This section searches 14 crystals that contain sodium for one with a minimum direct gap of 3.1 eV, within 0.2 eV, calculating one candidate at a time with HSE06@PBE in GPAW. Geometries come from an earlier relaxation with PBEsol. Below, each candidate appears with its known mean atomic mass.

```
candidate,structure,mean atomic mass (u)
Na2TaNbO6,P4/mmm,41.6
NaAsTeSe,R3m,76.1
NaHO,Pbcm,13.3
Ba2Na2H3F3,P-4m2,38.1
NaGaH4,P4_2/nmc,16.1
K2Na2Br2O,I4/mmm,42.9
NaLi2F3,Immm,15.6
NaN3,C2/m,16.3
NaSi2N3,Cmc2_1,20.2
Na2TlAgO2,I4mm,65.0
Na2Zn2SiSe,P4mm,47.3
NaSbN2,R-3m,43.2
BaNa2MgP2O8,P-3m1,28.4
Na2SnO3,Cmcm,35.4
```

Guiding the choice is a trend seen in earlier results for crystals that contain sodium: a higher mean atomic mass mostly goes with a smaller minimum direct gap. A first calculation, for Na2TlAgO2, yields a minimum direct gap of 2.2 eV. With the value below the target, Na2Zn2SiSe is tried next for its lower mean atomic mass of 47.3 u. The result is 1.1 eV. Against the rule of thumb, Na2Zn2SiSe moved the result away from the target. Clearly the mean atomic mass is not the only factor, and the search goes on. The next candidate, BaNa2MgP2O8, has a lower mean atomic mass (28.4 u), as the last result was too low. It gives 6.9 eV. The last two results, joined by a straight line, point to a mean atomic mass of about 40.8 u. Taking Na2TaNbO6 (41.6 u), the closest remaining, gives 3.9 eV. Next is NaSbN2, with a mean atomic mass of 43.2 u, closest among the remaining candidates to the estimate of 45.1 u from a straight line through the last two results. It gives 3.0 eV. Since the result falls within the tolerance of the target, this crystal is the answer and the search ends.